We look for the thickness of a film with (010) faces at which ZrNi (Cmcm) has a density of states near the Fermi level of 0.83 states/eV per atom. A difference of 0.01 states/eV per atom is allowed. The runs use PBEsol in Quantum ESPRESSO. The available settings are 4.9, 9.9, 14.8 and 19.7 Å. Runs at any other setting are not possible.

The first setting is 4.9 Å. It gives 1.01 states/eV per atom. The first setting lies at the end of the range. Its value is too high. So the search continues on the one side that is left, with 14.8 Å. This gives 0.87 states/eV per atom.

This is closer, but still short of the target. The next run is at 19.7 Å, further on. The result is 0.84 states/eV per atom. It is within the tolerance. So three runs were enough to reach the target.

All runs described above are listed here in order.

```
thickness (Å)  DOS within 0.2 eV of the Fermi level (states/eV per atom)
4.9                                                                 1.01
14.8                                                                0.87
19.7                                                                0.84
```